The target is a minimum direct gap of 1.33 eV, within 0.20 eV, and the candidates are 15 crystals that contain barium. Calculations with HSE06@PBE in GPAW 26.7.0 are run for one of them at a time. The geometry of each crystal comes from an earlier relaxation with PBEsol.

Each candidate's mean atomic mass is known in advance. Here they are.

```
candidate	mean atomic mass (u)
BaCO3 (C2/m)	39
BaSrIN (R3m)	91
BaSrBrN (R3m)	80
BaCaZr2O6 (Pm)	46
Ba2TaBiO6 (Pmm2)	76
BaSeO4 (F-43m)	47
BaPO3 (P2_1/c)	43
Ba2BiSbO6 (C2/m)	70
BaZrP2O8 (P-3m1)	35
BaZrAl2O6 (P4/mmm)	38
Ba4As2O (I4/mmm)	102
BaCaHf2O6 (I-42m)	63
Ba3CaTa2O9 (P-3m1)	64
BaAl2SnO6 (I-42m)	41
BaAgTeF (P4/nmm)	98
```

We are guided by earlier results for crystals that contain barium, in which those with a higher mean atomic mass mostly show a smaller minimum direct gap. Our first choice is Ba2TaBiO6. The result is 3.34 eV. Too high. The next candidate, Ba4As2O, has a higher mean atomic mass of 102 u and gives 1.27 eV. That settles it: Ba4As2O, at 1.27 eV, meets the target after two runs.